Calculations with PBEsol in the unnamed code are used to answer one question: at which strain along [0001] under uniaxial stress does LaI (NiAs type) reach a product of resistivity and mean free path of 31.5 ×10⁻¹⁶ Ω m², within 0.4 ×10⁻¹⁶ Ω m²? Only a fixed set of settings can be run: -2.4, -1.2, 0, +1.2 and +2.4 %.

A first calculation at 0 % gives 26.4 ×10⁻¹⁶ Ω m². We are below the target so far. To learn which way to go, we calculate at -2.4 % as well, which gives 23.9 ×10⁻¹⁶ Ω m². That step took us away from the target. We turn around and try +2.4 %, obtaining 31.4 ×10⁻¹⁶ Ω m². That value is near enough to the target, so we stop after three runs.